**Which of the crystals of space group P2_1/m has the band gap we want?**

The search here runs through 14 crystals of space group P2_1/m, looking for a band gap of 1.6 eV within 0.2 eV. Each candidate is calculated in turn with PBE, using GPAW. The structures themselves come from an earlier relaxation with PBEsol. Each candidate comes with a known mean atomic mass, shown in the following table.

```json
[
  {"candidate": "CdBiBrO2", "mean atomic mass (u)": 86.7},
  {"candidate": "WMoO6", "mean atomic mass (u)": 47.0},
  {"candidate": "ZrTiS4", "mean atomic mass (u)": 44.6},
  {"candidate": "VCo2NiSi2", "mean atomic mass (u)": 47.3},
  {"candidate": "Ge2SiN4", "mean atomic mass (u)": 32.8},
  {"candidate": "FeCo", "mean atomic mass (u)": 57.4},
  {"candidate": "ZrHfSe4", "mean atomic mass (u)": 97.6},
  {"candidate": "NaAsH4O5", "mean atomic mass (u)": 16.5},
  {"candidate": "ScTlSeS", "mean atomic mass (u)": 90.1},
  {"candidate": "KClO3", "mean atomic mass (u)": 24.5},
  {"candidate": "VCo2PtSi2", "mean atomic mass (u)": 70.0},
  {"candidate": "SbAs", "mean atomic mass (u)": 98.3},
  {"candidate": "CoNiSiGe", "mean atomic mass (u)": 54.6},
  {"candidate": "PdPt3Si4", "mean atomic mass (u)": 100.5}
]
```

For crystals of space group P2_1/m, earlier calculations suggest that the band gap is mostly smaller when the mean atomic mass is higher. The choice of candidates follows that trend. First up is CdBiBrO2, with a result of 2.6 eV. Above the target, then. Next in line is PdPt3Si4, chosen for its higher mean atomic mass of 100.5 u, and it gives 0.0 eV. Joining the last two results with a straight line points to a mean atomic mass of roughly 92.0 u. That makes ScTlSeS, with 90.1 u, the next choice. It returns 0.5 eV. In the end, no crystal turned up. Between 86.7 u and 90.1 u is where the mean atomic mass of the sought crystal ought to fall, according to both the rule behind the search and the values obtained so far, but every candidate not yet tried lies outside that band. The best near miss was CdBiBrO2, at 2.6 eV.